## Finding a crystal with a given transverse speed of sound among crystals that contain carbon

SevenNet-l3i5 calculations in SevenNet 0.13.0 are run on 13 crystals that contain carbon, one at a time, until one shows a transverse speed of sound of 1.886 km/s within 0.090 km/s. The following table gives the mean atomic mass, already known, for each candidate.

\begin{tabular}{lrr}
\hline
candidate & structure & mean atomic mass (u) \\
\hline
TiNbC & P3m1 & 51 \\
ZrHf4CN4 & R3m & 87 \\
ZrNb3C2N2 & P-3m1 & 53 \\
Ta2Nb2CN3 & P-6m2 & 75 \\
HfTaC2 & P-3m1 & 96 \\
HfNbCN & C2 & 74 \\
ZrNbC2 & P4/nmm & 52 \\
Si3Sn2C & P321 & 56 \\
Si5Ge2SnC4 & Cm & 38 \\
Hf3Al2W3C4 & P3m1 & 99 \\
TaNbVC3 & I4mm & 60 \\
Hf3Nb3Al2C4 & P3m1 & 76 \\
Ti2NbAs2C & P3m1 & 58 \\
\hline
\end{tabular}

Earlier results for crystals that contain carbon show that those with a higher mean atomic mass mostly have a lower transverse speed of sound. This guides the choice.

The first candidate is TaNbVC3, with a transverse speed of sound of 4.206 km/s.

This is too high, so the next candidate has a higher mean atomic mass: Hf3Al2W3C4, at 99 u. It gives 1.927 km/s.

This crystal is the one that was looked for, so the search ends after two runs.